# Selecting among crystals that contain gallium by their minimum direct gaps

The aim is to find, among 13 crystals that contain gallium, one with a minimum direct gap of 0.9 eV to within 0.1 eV. I compute the minimum direct gap for one candidate at a time using SCAN in GPAW 26.7.0.

Earlier calculations give the mean nearest-neighbour distance for each candidate, as summarised below.

| candidate | structure | mean nearest-neighbour distance (Å) |
|---|---|---|
| AlGaAsP | Pmm2 | 2.40 |
| GaAlP2 | P3m1 | 2.37 |
| NbGaPt | half-Heusler | 2.59 |
| GaP | wurtzite | 2.37 |
| AlGaIn2N4 | P3m1 | 1.98 |
| GaBN2 | P3m1 | 1.66 |
| GaAlSb2 | P-4m2 | 2.65 |
| AlGa2AsP2 | P3m1 | 2.38 |
| LuGaO3 | Cm | 1.90 |
| GaP | zinc blende | 2.37 |
| AgGaS2 | I-42d | 2.36 |
| Ga2AsP | P3m1 | 2.40 |
| AlGa2InAs4 | P-4m2 | 2.48 |

In earlier results for crystals that contain gallium, candidates with a larger mean nearest-neighbour distance mostly showed a smaller minimum direct gap. I choose the next candidate accordingly.

The first candidate is AlGa2AsP2, for which I obtain 1.9 eV. With the result above the target, I move to GaAlSb2, whose mean nearest-neighbour distance of 2.65 Å is larger. The calculation gives 0.7 eV. From a linear estimate based on the last two results, I expect the target near a mean nearest-neighbour distance of 2.60 Å. The nearest remaining candidate is NbGaPt, at 2.59 Å, which yields 0.9 eV. I therefore take this crystal as the one I was looking for, since its result meets the target within the tolerance. In total I made three runs.